## Finding the biaxial strain in the (11-20) plane that gives AlAgO2 (P6_3/mmc) a chosen minimum direct gap

We look for the biaxial strain in the (11-20) plane at which the minimum direct gap of AlAgO2 (P6_3/mmc) reaches 2.56 eV within 0.03 eV, and answer this with optB88-vdW calculations in CP2K. Before these calculations, the crystal structures are relaxed with r2SCAN. Calculations are possible at -1.5, -0.75, 0, +0.75 and +1.5 % and at no intermediate or further settings.

Our first run uses +0.75 % and returns 2.48 eV.
The value is too low. With only one run we cannot tell the direction, so we try −0.75 % as well and obtain 2.75 eV.
A linear estimate from the last two runs places the target near +0.31 %. We run at 0 %, the closest setting available, and obtain 2.63 eV.
The target of 2.56 eV lies between the results for 0 % and +0.75 %, two neighbouring settings, but neither result falls within the tolerance. The closer of the two is 0 %, with 2.63 eV. A straight line between both results reaches the target at about +0.35 %.

For reference, the table below collects every run from the preceding paragraphs in chronological order.

| strain (%) | minimum direct gap (eV) |
|---|---|
| 0.75 | 2.48 |
| −0.75 | 2.75 |
| 0 | 2.63 |